**Searching among crystals that contain indium for a crystal with a target estimated Vickers hardness**

The estimated Vickers hardness is to be calculated with PBEsol+D3(BJ) in SIESTA, one crystal at a time, until one of 14 crystals that contain indium is found with a value of 4.0 GPa, within 0.1 GPa. Before the search starts, the mean nearest-neighbour distance of the candidates is already available from earlier calculations. The values are collected here.

| candidate | structure | mean nearest-neighbour distance (Å) |
|---|---|---|
| In3AsPN | Imm2 | 2.393 |
| InP | zinc blende | 2.538 |
| InAlN2 | P3m1 | 1.950 |
| In3BP4 | P-43m | 2.226 |
| InAs | Pa-3 | 2.626 |
| InAs | zinc blende | 2.627 |
| InP | wurtzite | 2.536 |
| In2AsP | P-4m2 | 2.568 |
| In3As2P | Imm2 | 2.569 |
| AlInP2 | P3m1 | 2.405 |
| GaInAsP | Pmm2 | 2.444 |
| AlIn5P6 | P3m1 | 2.488 |
| GaIn3P4 | P-43m | 2.437 |
| InSb | zinc blende | 2.806 |

A guide for the search comes from earlier results for crystals that contain indium. Within this group, a larger mean nearest-neighbour distance mostly goes with a lower estimated Vickers hardness.

In3AsPN is calculated first, and its estimated Vickers hardness is 4.5 GPa. Since the value is too high, the next crystal should have a larger mean nearest-neighbour distance. The choice is GaInAsP, at 2.444 Å, and it yields 5.6 GPa. With GaInAsP the value moved away from the target, contrary to the rule of thumb. The mean nearest-neighbour distance evidently does not decide everything, and the search goes on. Because the last result exceeds the target, InAs (Pa-3) is taken next for its larger mean nearest-neighbour distance of 2.626 Å. Its result is 4.0 GPa. The deviation is within the tolerance. The crystal sought has therefore been found after three runs.